## Adjusting the share of O replaced by S to reach a wanted maximum gap near the Fermi level in BaSnO3 (cubic perovskite)

The task is to find the share of O replaced by S that brings the maximum gap near the Fermi level of BaSnO3 (cubic perovskite) to 1.637 eV, within 0.070 eV. Each run is a calculation with HSE06 in the unnamed code. The allowed settings are 0, 4.17, 8.33 and 16.67 %, and no others.

Start with a run at 4.17 %. This gives 1.803 eV. The value exceeds the target. We do not yet know the direction of change, so a second run is made at 16.67 %. The result is 1.265 eV. A straight line through the last two runs reaches the target at about 8.0 %. The nearest available setting is 8.33 %. It gives 1.638 eV. The tolerance is met. The search took three runs.

The next table summarizes the runs described so far. They are listed in the order in which they were carried out.

```
share replaced (%)  max. gap near the Fermi level (eV)
4.17                                             1.803
16.67                                            1.265
8.33                                             1.638
```